The task was to find the biaxial strain in the (0001) plane at which the band gap of Sc3GaIn3N7 (R3m) reached 0.64 eV, within 0.01 eV. This was answered with calculations using PBEsol in VASP 6.6.1. Only the settings 0, +0.75, +1.5 and +2.25 % were accessible to the calculations.

The search began with a run at 0 % and a result of 0.55 eV.

The first result, obtained at the end of the available range, was too low. Only one direction was left to search, and +0.75 % was tried next. It gave 0.59 eV.

A linear estimate from the last two runs put the target at about +1.69 %, so we ran at +1.5 %, the closest setting available. It gave 0.62 eV.

A straight line through the last two runs reached the target at about +2.00 %. The nearest available setting was +2.25 %, which gave 0.64 eV.

This was within the tolerance, and the search ended there.